The change in volume per atom of WSi2 (I4/mmm) as a function of pressure

The goal is a change in volume per atom of -3.39 % for WSi2 (I4/mmm), with a tolerance of 0.20 %. We vary the pressure and calculate each case with SevenNet-0 in SevenNet 0.13.0. The choice is restricted. Runs are possible at 4, 8, 12 and 16 GPa, and not at values in between.

The search begins at 16 GPa, and this run gives -6.03 %. The opening run, at one extreme of the settings, fell short of the target. Because of this, only settings on one side are left. We try 12 GPa next and obtain -4.78 %. Following the straight line through the last two runs leads to about 7.6 GPa. So the next run is at 8 GPa, which yields -3.41 %. The result lies within the tolerance, so no further runs are needed.